# Volume per atom of AlGa3O6 (Cm) as a function of pressure

The target is a volume per atom of 10.30 Å³ for AlGa3O6 (Cm), within 0.03 Å³. To find the pressure that gives it, runs with PBE in VASP were made. Only the following settings are available for the runs: 0, 2.5, 5, 7.5 and 10 GPa.

A first run at 0 GPa results in 10.60 Å³.

So far the value is too high. Since pressure lowers the volume per atom, the next setting lies on the side that corrects this, and 2.5 GPa gives 10.44 Å³.

The last two runs, joined by a straight line, point to about 4.7 GPa. Taking the nearest setting, 5 GPa, gives 10.29 Å³.

With this, the search is complete after three runs.